Our question: which of 13 crystals of three elements has a Young's modulus of 41.64 GPa, within 10.00 GPa? We calculate the Young's modulus for one candidate at a time, with PET-OMat-S in UPET.

Earlier calculations give the mean nearest-neighbour distance of each candidate. They are listed below.

```
candidate	structure	mean nearest-neighbour distance (Å)
CoPd2Si6	I4/mmm	2.412
Ti2Nb3N5	I4/mmm	2.154
LaNiBi	half-Heusler	2.916
Sc3B5P8	Pm	2.061
Al2Si2O7	Fd-3m	1.817
AlFeCo2	Cmmm	2.457
Ru2SiGe	P2_1	2.419
ScNbSi4	I4/mmm	2.621
Ho3YN4	Pm-3m	2.441
Al5Co2Ni3	Cmmm	2.477
MgHg2Te3	Imm2	2.842
CaYMg4	P-6m2	3.192
BaNiIr2	R3m	2.651
```

Here a rule from crystals of three elements helps. As the mean nearest-neighbour distance goes up, the Young's modulus mostly goes down in these crystals. We choose accordingly.

We start with AlFeCo2. The result is 251.56 GPa. Too high, so the next pick has a larger mean nearest-neighbour distance. That is LaNiBi, at 2.916 Å, and it comes out at 94.21 GPa. A linear estimate gives a mean nearest-neighbour distance of about 3.069 Å. We choose CaYMg4, whose mean nearest-neighbour distance of 3.192 Å is the closest remaining. The calculation gives 47.75 GPa. We have found the crystal we were looking for. The search is over.